# Candidates among crystals of space group Fm-3m that contain tin with a prescribed shear modulus

Which of 14 crystals of space group Fm-3m that contain tin has a shear modulus of 79 GPa, within 4 GPa? The shear modulus is calculated for one candidate at a time, with PBEsol in VASP 6.6.1.

The formation energy of each candidate, known from earlier calculations, is listed in the following table.

```
candidate  formation energy (eV/atom)
ZnPt6Sn                        −0.366
Ti2SnPbO6                      −2.359
CaTi2SnO6                      −2.764
Ba2SnPbO6                      −2.064
Cs2SnCl6                       −1.594
Sc6InSnB2                      −0.532
K2SnBr6                        −1.322
Ba2TiSnO6                      −2.809
Ba6GeSnO2                      −1.444
Cs2SnBr6                       −1.415
BaSn2PbO6                      −1.885
Cs2SnI6                        −1.129
BaTi2SnO6                      −2.764
Ba2ZrSnO6                      −2.912
```

A trend known from earlier results for crystals of space group Fm-3m that contain tin was used: a higher formation energy mostly goes with a lower shear modulus.

First, Ti2SnPbO6 is calculated, giving a shear modulus of 96 GPa. The last value lies above the target. Moving to a higher formation energy, Ba2SnPbO6 (−2.064 eV/atom) is calculated, and 79 GPa is obtained. The target of 79 GPa is matched within the tolerance by this crystal, and the search was closed after two runs.